A wanted minimum direct gap among crystals that contain tin

Which of 11 crystals that contain tin has a minimum direct gap of 0.5 eV, within 0.1 eV? We calculate the minimum direct gap with PBE in GPAW, one candidate at a time.

The formation energy of each candidate is known from earlier calculations and appears below.

```
candidate   structure  formation energy (eV/atom)
Ag2SnPbSe4        I-4                       −0.28
HfSnO4         Pmn2_1                       −2.54
MgSn2PbO6          R3                       −1.69
BaTi2SnO6        P4mm                       −2.64
GeSnTe2           R3m                       −0.18
Rb2Sn2O3         R-3m                       −1.42
HfSn3O8          P2/m                       −2.09
CaCdSn2O6          R3                       −1.84
HfSnO4           P2/c                       −2.52
Cs4SnS4         P-43m                       −1.00
SrSnSe3          Pnma                       −0.94
```

The choice follows a trend seen in earlier results for crystals that contain tin. Those with a higher formation energy mostly have a smaller minimum direct gap.

For Cs4SnS4, the first candidate, the calculation gives 2.2 eV. Since the value is too high, we choose GeSnTe2, whose formation energy is higher at −0.18 eV/atom. Its result is 0.5 eV. This crystal meets the target of 0.5 eV. The search ends after two runs.